Selecting among crystals that contain nitrogen by minimum direct gap

The aim is a crystal among 12 crystals that contain nitrogen whose minimum direct gap is 2.087 eV, within 0.100 eV. The minimum direct gap is obtained with WC in FLEUR for one candidate after another. All calculations use crystal structures relaxed previously with PBE.

The mean atomic mass is already known for each candidate:

```
candidate	structure	mean atomic mass (u)
Ca2HN	P-3m1	23.79
AlN	zinc blende	20.49
AlN	wurtzite	20.49
YAl3N4	Cmmm	28.23
YN	NiAs type	51.46
YAlN2	R-3m	35.98
Ga3AlN4	P3m1	36.52
AlBN2	P-6m2	16.45
Ge3N4	Fd-3m	39.13
Sc2GaN3	I4/mmm	33.61
Sc2GaN3	P-3m1	33.61
ScAl2InN4	P3m1	33.72
```

Earlier data on crystals that contain nitrogen show that the minimum direct gap is mostly smaller where the mean atomic mass is higher. This holds for crystals that contain nitrogen and directs the search. The first candidate is AlN (wurtzite), with a minimum direct gap of 3.981 eV. With the value too high, the next candidate is Ga3AlN4, with a higher mean atomic mass (36.52 u). It yields 2.075 eV. The search ends with this crystal, which meets the target of 2.087 eV after two runs.